## Search among crystals that contain tin for a chosen band gap

We searched 10 crystals that contain tin for one with a band gap of 2.183 eV, to within 0.100 eV. Candidates were calculated one after the other with HSE06 in VASP 6.6.1. All structures were taken from an earlier relaxation with PBEsol. Before the search, the mean atomic mass of each candidate was already available. It is listed below.

| candidate | mean atomic mass (u) |
|---|---|
| AuSnBi (P3m1) | 175 |
| Ti2SnPb3O9 (P4mm) | 65 |
| Y2SnPbO6 (R32) | 60 |
| HfSn3O8 (C2/m) | 55 |
| Sn2TeSe (P4/mmm) | 111 |
| Ba3SrSn2O8 (Cm) | 62 |
| CdCu2SnS4 (I-42m) | 61 |
| Sn4PbTe5 (I4/mmm) | 132 |
| Ba2SnS3 (P-3m1) | 82 |
| BaSn2PbO6 (P4/mmm) | 68 |

For crystals that contain tin, earlier results indicate that the band gap is mostly smaller where the mean atomic mass is higher. The choice of candidates follows this trend. Starting with CdCu2SnS4, we obtain a band gap of 1.055 eV. Too low a value calls for a lower mean atomic mass. The next candidate is HfSn3O8, at 55 u, and it gives 3.700 eV. The value lies above the target. A crystal with a higher mean atomic mass is therefore next: Y2SnPbO6, whose mean atomic mass is 60 u. It gives 2.158 eV. This crystal therefore meets the requirement, and no further candidates need to be calculated.